Matching a target electron affinity within a set of sheets that contain selenium

Which of 8 sheets that contain selenium has an electron affinity of 4.0 eV, to within 0.1 eV? To answer this, candidates are calculated one after another with optB88-vdW in VASP 6.6.1. All structures were first relaxed using PBE+D3(BJ), and the present calculations were performed on these relaxed structures. The candidates and their band gap, as known from earlier calculations, are given in the table below.

```
candidate,form,band gap (eV)
Bi2Se3,3 layers,0.387
ZrHf2Se6,4 layers,0.304
Sb2Se3,single layer,0.624
HfSn2Se6,2 layers,0.248
Mo2SeS3,2 layers,1.037
WSe2,2 layers,1.253
SnSeS,2 layers,0.755
ZrHfSe4,2 layers,0.329
```

The choice of candidates is guided by earlier results for sheets that contain selenium, in which a larger band gap mostly accompanies a smaller electron affinity.

For Sb2Se3, the first candidate, the electron affinity comes out as 5.0 eV. This is too high, so a crystal with a larger band gap is taken next. The choice is WSe2, with a band gap of 1.253 eV, and it gives 4.0 eV. The search among the crystals is therefore complete, with this crystal meeting the target of 4.0 eV.